**Screening crystals of space group C2/m for a given mean nearest-neighbour distance**

This section identifies which of 10 crystals of space group C2/m reaches a mean nearest-neighbour distance of 2.439 Å to within 0.030 Å. Each candidate is calculated in turn with PET-OMat-S in UPET. Below, each candidate is listed with its known mean atomic mass.

```
candidate  mean atomic mass (u)
ZrCS                      45.10
BiS2                      91.03
TaNbAl6                   54.47
NbV2RuO8                  35.32
Mn2Fe2Co                  56.10
TaW4                     183.26
Nb5C2N3                   53.06
W3Mo5N8                   71.46
Cu2Pd5                    94.17
V2NiSnO8                  33.94
```

For crystals of space group C2/m, earlier results indicate that the mean nearest-neighbour distance is mostly larger where the mean atomic mass is higher. This trend guides the search. For Cu2Pd5, the first candidate, the mean nearest-neighbour distance comes out as 2.668 Å. The value is too high. We therefore turn to W3Mo5N8, whose mean atomic mass is lower at 71.46 u, and obtain 2.171 Å. A straight line through the two most recent results meets the target at a mean atomic mass near 83.71 u. The nearest remaining candidate, BiS2 with 91.03 u, gives 2.449 Å. It is the crystal that was looked for, and the search ends here.